Target: a minimum direct gap of 1.721 eV for GaAs (wurtzite), within 0.060 eV. Variable: thickness of a film with (10-10) faces. Method: GLLB-SC in GPAW. Before these calculations, all structures had been relaxed with PBEsol. Only the settings 3.5, 6.9, 10.4 and 13.9 Å are accessible to the calculations.

The first run, at 6.9 Å, gives 1.894 eV. This is above the target. One run does not show which direction lowers the value, so a second run is made at 10.4 Å. It gives 1.742 eV. The result matches 1.721 eV within the tolerance. The search ends here.